We search 13 crystals with the rock-salt structure that contain platinum for a lattice parameter a of 5.76 Å, within 0.05 Å, running PBE in VASP 6.6.1 for one candidate at a time.

Below, each candidate appears with its mean atomic mass, which is already known.

```
candidate  mean atomic mass (u)
YPt                         142
PtBr                        137
PtBi                        202
PtB                         103
PtAs                        135
AlPt                        111
PtIr                        194
PtGe                        134
KPt                         117
PtC                         104
PtSe                        137
BePt                        102
PtSb                        158
```

We choose candidates with one rule in mind: in earlier results for crystals with the rock-salt structure that contain platinum, those with a higher mean atomic mass mostly had a larger lattice parameter a.

1. Candidate one: AlPt. Result: 5.14 Å.
2. That's too low, so next is a crystal with a higher mean atomic mass: YPt, at 142 u. It gives 5.77 Å.

The result is close enough to 5.76 Å, so we have found the crystal we were after.